Using VASP with PBE, 12 crystals of space group I4_1md are screened one at a time for a formation energy of -2.592 eV/atom, within 0.080 eV/atom. Each candidate's mean atomic mass is available beforehand, as listed here.

```
candidate  mean atomic mass (u)
Ba2S3                     74.17
NbVO4                     34.64
FeSbO4                    40.27
HfSnO4                    60.20
SiPbO4                    49.88
TiSiO4                    23.32
LaInSb                   125.16
HfSiO4                    45.10
NbN                       53.46
LaAlGe                    79.51
HfGeO4                    52.52
CaCoP                     43.33
```

Guided by earlier results for crystals of space group I4_1md, where a higher mean atomic mass mostly came with a higher formation energy, the search picks candidates accordingly.

1. TiSiO4 was calculated first and gives -2.750 eV/atom.
2. Too low. Moving to a higher mean atomic mass, the next candidate is NbVO4 (34.64 u), which gives -2.536 eV/atom.

The crystal meets the requirement, so no further candidates are checked. Total: two runs.